### Finding a target band gap among crystals of three elements

The question is which of 11 crystals of three elements has a band gap of 2.5 eV, within 0.2 eV. We calculate the band gap one candidate at a time with revTPSS in VASP 6.6.1. We did not relax the structures in this step. That had already been done with PBEsol.

We already have the mean atomic mass for all candidates, as shown in the table.

| candidate | mean atomic mass (u) |
|---|---|
| W2MoO9 (Cmmm) | 51 |
| ScAgF4 (P4/mmm) | 38 |
| GaInAs2 (R3m) | 84 |
| GaAlSb2 (P3m1) | 85 |
| TaSi3C4 (P3m1) | 39 |
| SiGeO4 (Pmn2_1) | 27 |
| Fe3Ni3Sn2 (P-6m2) | 73 |
| RuWN (P4/nmm) | 100 |
| Sc2Ti2O7 (C2/m) | 27 |
| InAu2Pd (Pmmm) | 154 |
| Si3GeO8 (P3) | 24 |

Among crystals of three elements, those with a higher mean atomic mass mostly have a smaller band gap, judging by earlier results. That shapes which candidate we try.

We start with SiGeO4. Its band gap is 3.1 eV. Since the value is too high, we try TaSi3C4, which has a higher mean atomic mass of 39 u. Result: 0.0 eV. We fell short, so the next pick has a lower mean atomic mass. That is ScAgF4, with 38 u, giving 2.5 eV. So this is the one, and the search ends here.